## Which of the crystals of space group P4/mmm has the wanted density

To find which of 12 crystals of space group P4/mmm comes within 0.30 g/cm³ of a density of 10.03 g/cm³, I ran PET-OMat-S in UPET for one candidate at a time. The table gives the known mean atomic mass of each candidate.

| candidate | mean atomic mass (u) |
|---|---|
| SrZr2PbO6 | 57.33 |
| GdIn5Rh | 119.18 |
| Rb2AlTlCl6 | 61.50 |
| CoMo3 | 86.70 |
| Cr2Fe2C | 45.54 |
| KNiF3 | 30.96 |
| HfFePd6 | 109.11 |
| TiZn2Pd | 71.26 |
| Zn2Ru4GeSn | 90.80 |
| HfVCu2O4 | 52.56 |
| Lu2Ga8Cu | 88.30 |
| MnAl2Ni | 41.90 |

Among crystals of space group P4/mmm, a higher mean atomic mass has mostly gone with a higher density in earlier results. That guided the choice here.

First candidate: TiZn2Pd, giving 7.84 g/cm³. Below the target. Zn2Ru4GeSn has a higher mean atomic mass, 90.80 u, and gives 10.32 g/cm³. So this crystal is the one that was wanted, and no further candidates need to be checked.